Target elastic constant C12: a search among crystals of space group P3m1 that contain phosphorus

Which of these 14 crystals of space group P3m1 that contain phosphorus has an elastic constant C12 of 25 GPa, to within 3 GPa? We find out by calculating candidates one after another with PET-OMat-S in UPET. The formation energy for each candidate is already known from earlier calculations:

| candidate | formation energy (eV/atom) |
|---|---|
| GaBiAsP | 0.00 |
| In3AsPN | 0.03 |
| AlGaSbP3 | −0.16 |
| GaIn2P3 | −0.27 |
| Ca2PH | −0.83 |
| Ta2NbMoP4 | −0.86 |
| TaNbMoP3 | −0.85 |
| AlInP2 | −0.40 |
| In6SbAsP2N2 | 0.08 |
| AlIn2Sb2P | −0.16 |
| In3Bi2P | 0.02 |
| In3As2P | −0.23 |
| GaIn5P6 | −0.24 |
| Al4PN3 | −1.03 |

Earlier work on crystals of space group P3m1 that contain phosphorus gives a useful rule of thumb: higher formation energy, mostly lower elastic constant C12. That is what steers the next pick.

For the first candidate, GaIn5P6, the elastic constant C12 is 42 GPa.

The result is above target, so a higher formation energy is called for. GaBiAsP has 0.00 eV/atom and comes out at 25 GPa.

That matches the target of 25 GPa, and the search ends with this crystal.